## Finding the biaxial strain in the plane normal to [111] that gives BeSe (zinc blende) the wanted volume per atom

Using PBEsol in the unnamed plane-wave code, we look for the biaxial strain in the plane normal to [111] at which BeSe (zinc blende) reaches a volume per atom of 15.8 Å³, allowing 0.1 Å³ either way. The available settings are -3.91, 0, +2.77 and +4.2 %, and no others can be run.

Starting at 0 %, we get 16.9 Å³. Given that stretching a crystal usually gives it more volume, and with the last value too high, the search moves on to -3.91 %. That run gives 15.8 Å³. This falls inside the tolerance, so the search is finished.